The question is which of 12 point defects in crystals that contain oxygen reaches a maximum gap near the Fermi level of 2.70 eV, with a tolerance of 0.08 eV. vdW-DF-cx calculations in SIESTA 5.4.2 test one candidate at a time. The table lists the change in volume per atom for each candidate, taken from earlier calculations.

| candidate | crystal structure | defect | change in volume (%) |
|---|---|---|---|
| Zn3AlInO6 | R3m | 16.7% Cl | 12.9 |
| MgRh2O4 | spinel | Ir-doped, cell of 28 atoms | 0.4 |
| Cd4SiGeO8 | P3m1 | 6.25% F | 2.2 |
| MgZn3O4 | Pm | 8.33% Al | 0.3 |
| ScGaCu2O4 | P-3m1 | Zn-doped, cell of 32 atoms | 0.5 |
| NbVMoO8 | Cm | 12.5% F | 1.6 |
| La2O3 | Ia-3 | Y-doped, cell of 40 atoms | -1.2 |
| Hf3SnO8 | Immm | Bi-doped, cell of 24 atoms | 3.3 |
| TiSiO4 | I-4 | Ag-doped, cell of 24 atoms | -12.9 |
| SrBi2O4 | C2/m | 6.25% S | 9.5 |
| SrTiO3 | Imma | 8.33% F | 1.1 |
| Ta2O5 | Cmmm | 10% N | 1.2 |

Earlier results for point defects in crystals that contain oxygen link change in volume per atom and maximum gap near the Fermi level: where the change in volume per atom is larger, the maximum gap near the Fermi level is mostly smaller. This rule guides the search. SrTiO3 with 8.33% F comes first. Its maximum gap near the Fermi level is 2.07 eV. The value falls short, so the next candidate has a smaller change in volume per atom: MgZn3O4 with 8.33% Al (0.3 %), giving 1.37 eV. The result for MgZn3O4 with 8.33% Al moved away from the target, against the rule of thumb, so change in volume per atom is not all that counts. The search goes on. Since the value is too low, Ag-doped TiSiO4 follows, with its smaller change in volume per atom of -12.9 %. The result is 2.66 eV. This crystal is the one that was looked for, so the search ends here.